Among 9 crystals that contain copper, we look for one with a net spin moment per atom of 0.4 μB within 0.1 μB. SCAN calculations in VASP handle one candidate after the other. All structures use geometries that PBEsol relaxed beforehand. Earlier calculations give the density of states near the Fermi level of each candidate, listed below.

\begin{tabular}{lr}
\hline
candidate & DOS within 0.2 eV of the Fermi level (states/eV per atom) \\
\hline
Sr2CuWO6 (Fm-3m) & 0.20 \\
BaYCuRuO5 (P4mm) & 0.44 \\
NiCuSn2O6 (R3) & 0.43 \\
Co2Ni3Cu3 (P4mm) & 0.69 \\
CoNiCu2 (P4mm) & 0.69 \\
Co3Cu (P-3m1) & 0.56 \\
Co3Cu2Pt (Cmmm) & 0.58 \\
CoCu (CsCl type) & 0.84 \\
Al2Co2CuPt (P-4m2) & 0.54 \\
\hline
\end{tabular}

Earlier results for crystals that contain copper show that those with a higher density of states near the Fermi level mostly have a larger net spin moment per atom. This guides the choice among the candidates.

First, we calculate CoCu and obtain 0.9 μB. Too high, so we choose Co3Cu, whose density of states near the Fermi level is lower at 0.56 states/eV per atom. Its result is 1.3 μB. Against the rule of thumb, Co3Cu lands further from the target. The density of states near the Fermi level alone does not decide the outcome. Since the value is too high, we move to a lower density of states near the Fermi level and calculate Sr2CuWO6 (0.20 states/eV per atom), which yields 0.1 μB. To raise the value, the next candidate is NiCuSn2O6, with a higher density of states near the Fermi level of 0.43 states/eV per atom. It gives 0.3 μB. With this result inside the tolerance, the search is complete.